At which pressure does the lattice parameter c of BeSnTeC (I2_12_12_1) come to 11.267 Å, within 0.010 Å? This is determined here with r2SCAN calculations carried out in VASP. The calculations are possible at the settings 0, 1.5, 3 and 4.5 GPa and at no others.

The initial run is made at 0 GPa and gives 11.540 Å. So far the value is too high. Since pressure usually shortens the lattice parameters, the next setting should lie on the side that corrects this, and 3 GPa was chosen. It gave 11.353 Å. Drawing a straight line through the last two runs places the target near 4.4 GPa. The closest setting that can be used is 4.5 GPa, and there the result is 11.273 Å. This is within the tolerance, and the search ends here after three runs.